Target: density of TaW (Cmmm) equal to 18.17 g/cm³, tolerance 0.01 g/cm³. Variable: strain along [010] under uniaxial stress. Method: EAM. Program: LAMMPS. Runs are available only at the following settings: -4.5, -3, -1.5 and 0 %.

First run: setting 0 %, result 18.07 g/cm³. Because stretching a crystal usually lowers its density, and the value obtained so far is too low, the search moves to −3 %. This run gives 18.25 g/cm³.

A straight line through the last two runs reaches the target at about −1.7 %. The nearest available setting is −1.5 %, which gives 18.16 g/cm³. The result agrees with the target of 18.17 g/cm³ within the tolerance. The search is complete after three runs.

The table records each run in the sequence in which it was performed.

```
strain (%)  density (g/cm³)
0                     18.07
−3                    18.25
−1.5                  18.16
```